# Search among films that contain magnesium for a target ionisation energy

The aim was to find which of 9 films that contain magnesium had an ionisation energy of 5.428 eV, within 0.030 eV. The ionisation energy was calculated for one candidate at a time with PBE+D3(BJ) in SIESTA. Relaxation of the structures had been done with PBEsol, ahead of the calculations listed here.

Each candidate's band gap, known from previous calculations, is shown in the table below.

| candidate | crystal structure | film | band gap (eV) |
|---|---|---|---|
| MgZnO2(11-20) | R3m | 9.7 Å | 2.039 |
| MgCd4Se5(100) | I-4m2 | 6.4 Å | 1.818 |
| MgCdSe2(110) | I-42d | 10.6 Å | 2.165 |
| MgZnSeS(11-20) | R3m | 10.0 Å | 2.587 |
| Mg3ZnSe4(11-20) | R-3m | 7.6 Å | 1.359 |
| MgZn3S4(100) | Pmn2_1 | 3.8 Å | 3.711 |
| MgZn2CdO4(010) | Cm | 5.0 Å | 1.709 |
| Mg3TeSeS(100) | Imm2 | 10.7 Å | 2.255 |
| MgSn2O5(001) | Cmcm | 5.1 Å | 0.170 |

Previous results for films that contain magnesium indicated that the ionisation energy mostly rose with the band gap, those with a larger band gap having a higher ionisation energy. The search followed this.

The first candidate was Mg3ZnSe4(11-20), with an ionisation energy of 4.987 eV.

Since the value fell short of the target, Mg3TeSeS(100), with its larger band gap of 2.255 eV, was taken next, giving 5.442 eV.

This crystal met the target within the tolerance, so the search ended here.